Among 10 crystals of space group C2/m, which one reaches a longitudinal speed of sound of 6.79 km/s within 0.20 km/s? PET-OMat-S calculations in UPET test one candidate at a time.

Each candidate's mean nearest-neighbour distance, as found in earlier calculations, appears in the table below.

```json
[
  {"candidate": "Pb4Te2SeS", "mean nearest-neighbour distance (Å)": 3.112},
  {"candidate": "Pt4SiGe", "mean nearest-neighbour distance (Å)": 2.477},
  {"candidate": "Zr7HfC8", "mean nearest-neighbour distance (Å)": 2.345},
  {"candidate": "Co4RuSi10", "mean nearest-neighbour distance (Å)": 2.302},
  {"candidate": "Co2IrRu", "mean nearest-neighbour distance (Å)": 2.577},
  {"candidate": "Pb3Se2S", "mean nearest-neighbour distance (Å)": 3.050},
  {"candidate": "W3Mo5N8", "mean nearest-neighbour distance (Å)": 2.171},
  {"candidate": "CoNi2Cu", "mean nearest-neighbour distance (Å)": 2.480},
  {"candidate": "W5Mo3N8", "mean nearest-neighbour distance (Å)": 2.174},
  {"candidate": "Pt6Si3Ge", "mean nearest-neighbour distance (Å)": 2.499}
]
```

The search is guided by a trend seen in earlier results for crystals of space group C2/m: where the mean nearest-neighbour distance is larger, the longitudinal speed of sound is mostly lower.

The calculation for W3Mo5N8 comes first and yields 7.40 km/s. Too high, so the search moves to a larger mean nearest-neighbour distance. The choice is Co4RuSi10, with 2.302 Å, which gives 6.78 km/s. The result lies within the tolerance, so this crystal is the one sought. The search took two runs.